## Searching crystals that contain sulfur for a target band gap

The search is among 11 crystals that contain sulfur. The target is a band gap of 1.6 eV, within 0.1 eV. Calculations are made singly, with HSE06 in VASP. The crystal structures were relaxed beforehand with PBE. This is a different method. Known values of mean atomic mass are given for all candidates in the following table.

```json
[
  {"candidate": "Ba2SeS3", "structure": "P1", "mean atomic mass (u)": 75.0},
  {"candidate": "Zn2TeS", "structure": "P-4m2", "mean atomic mass (u)": 72.6},
  {"candidate": "TaNbAu2S6", "structure": "Pmc2_1", "mean atomic mass (u)": 86.0},
  {"candidate": "Cd2SeS", "structure": "R3m", "mean atomic mass (u)": 84.0},
  {"candidate": "AlGaIn2S6", "structure": "R3", "mean atomic mass (u)": 51.9},
  {"candidate": "Hg2SeS", "structure": "P3m1", "mean atomic mass (u)": 128.1},
  {"candidate": "Mg2TeS", "structure": "P3m1", "mean atomic mass (u)": 52.1},
  {"candidate": "GeSb2S4", "structure": "I-4m2", "mean atomic mass (u)": 63.5},
  {"candidate": "MgZnS2", "structure": "P-4m2", "mean atomic mass (u)": 38.5},
  {"candidate": "CuAg3SO", "structure": "R3m", "mean atomic mass (u)": 72.5},
  {"candidate": "CaS", "structure": "zinc blende", "mean atomic mass (u)": 36.1}
]
```

Earlier results are available for crystals that contain sulfur. They show that those with a higher mean atomic mass mostly have a smaller band gap, and the candidates are chosen accordingly.

First, Hg2SeS is calculated. The result is 0.0 eV. This is too low. So a crystal with a lower mean atomic mass is taken next: TaNbAu2S6, with 86.0 u. It gives 0.9 eV. The target is placed at a mean atomic mass of about 53.3 u by a straight line. The nearest candidate left is Mg2TeS, with 52.1 u. It gives 2.3 eV. A straight line through the last two results puts the target at a mean atomic mass of about 69.0 u. Of the crystals left, CuAg3SO comes nearest, with 72.5 u. It gives 1.8 eV. From a straight line through the last two results, about 80.7 u is expected for the mean atomic mass. Cd2SeS is nearest among those left, with 84.0 u. It gives 1.6 eV. This crystal is accordingly the one looked for, and no further crystals are examined.